We searched for the strain along [0001] under uniaxial stress that gave VO (R-3m) a transverse strain of -0.100 %, within 0.020 %. The calculations used PBE in Quantum ESPRESSO 7.5. Runs were possible only at -1, -0.5, +0.5 and +1 %.

At -1 %, the first run gave 0.191 %. The current value was too high. The next step followed from the fact that a crystal that is stretched in one direction usually shrinks across it. We chose +0.5 %. It gave -0.096 %. The result was close enough to the target of -0.100 %. The search ended after two runs.